Target: a longitudinal speed of sound of 3.8 km/s for InAs (rock salt), within 0.1 km/s. Variable: share of In replaced by Ga. Method: MACE-MPA-0 in MACE. The available settings are limited to 0, 25, 50 and 100 %.

First run, at 50 %: 4.1 km/s. Above target, direction not yet known. A second run at 0 % yields 3.8 km/s. The result lies within tolerance. Total: two runs.